The question for InP (zinc blende) is at which share of P replaced by As its lattice parameter a reaches 6.11 Å, within 0.01 Å. We are answering it with r2SCAN calculations in the unnamed plane-wave code. Only 0, 25, 50, 75 and 100 % are open to us as settings for the runs.

First up is the run at 75 %, which gives 6.06 Å.

Since the value is too low and one run can't show the direction, we checked 100 % as well, which gives 6.11 Å. We are now within the tolerance of the target, so no further runs are needed. In total the search took two runs.